Selecting from magnesium-doped crystals by maximum gap near the Fermi level

Among 11 magnesium-doped crystals, we look for a maximum gap near the Fermi level of 0.6 eV within 0.1 eV, computing each candidate with PBE in GPAW 26.7.0. The table below lists the distance to the site's neighbours of each candidate from earlier calculations.

| candidate | crystal structure | defect | mean distance to neighbours (Å) |
|---|---|---|---|
| RbLi2H3 | P-3m1 | Mg-doped, cell of 24 atoms | 2.0762 |
| Si4Ge | Cm | Mg-doped, cell of 30 atoms | 2.5852 |
| CdZnS2 | P3m1 | Mg-doped, cell of 36 atoms | 2.4879 |
| AlInSbAs | R3m | Mg-doped, cell of 28 atoms | 2.6769 |
| CdSe | wurtzite | Mg-doped, cell of 36 atoms | 2.6086 |
| GaAlP2 | P-4m2 | Mg-doped, cell of 32 atoms | 2.5029 |
| LiBC | P6_3/mmc | Mg-doped, cell of 54 atoms | 2.3799 |
| Li4SiGeS6 | Cm | Mg-doped, cell of 36 atoms | 2.4923 |
| NaLiC2 | Imm2 | Mg-doped, cell of 32 atoms | 2.2252 |
| Ba3SrS4 | Pm-3m | Mg-doped, cell of 32 atoms | 3.1258 |
| AlInP2 | R3m | Mg-doped, cell of 28 atoms | 2.5026 |

Among magnesium-doped crystals, a larger distance to the site's neighbours has mostly gone together with a smaller maximum gap near the Fermi level in earlier results, and the search makes use of this.

Candidate one is Mg-doped LiBC, which yields 0.8 eV. To lower the result, we pick Mg-doped Li4SiGeS6, whose distance to the site's neighbours is larger at 2.4923 Å. The calculation gives 1.6 eV. For Mg-doped Li4SiGeS6 the value moves the wrong way. The distance to the site's neighbours guides the search only in part, and we continue. Since the result is too high, we go to a larger distance to the site's neighbours: Mg-doped AlInSbAs, at 2.6769 Å, gives 0.3 eV. A linear estimate from the last two results places the target near a distance to the site's neighbours of 2.6343 Å. We take Mg-doped CdSe, the closest remaining candidate at 2.6086 Å, and obtain 0.7 eV. This crystal is the one the search looks for, and the search ends after four runs.